**Locating a target lattice parameter a for GaAs (zinc blende) by scanning the share of Ga replaced by Al**

For GaAs (zinc blende), the share of Ga replaced by Al giving a lattice parameter a of 5.6299 Å within 0.0004 Å is sought through LDA calculations in CP2K. Within this study, simulations are restricted to 0, 25, 50, 75 and 100 %.

The first run, at 25 %, gives 5.6243 Å. The value falls short of the target. Since a single run gives no direction, we try 0 % next, obtaining 5.6214 Å. From a straight line through the two latest results, the target lies near 73 %. We use 75 %, the closest setting, and obtain 5.6292 Å. Moving further in the same direction, we run at 100 % and obtain 5.6311 Å. Between the adjacent settings 75 % and 100 %, the results enclose the target of 5.6299 Å. Neither lies within the tolerance, however. The best available setting is 75 %, giving 5.6292 Å. A linear estimate puts the target at roughly 84 %.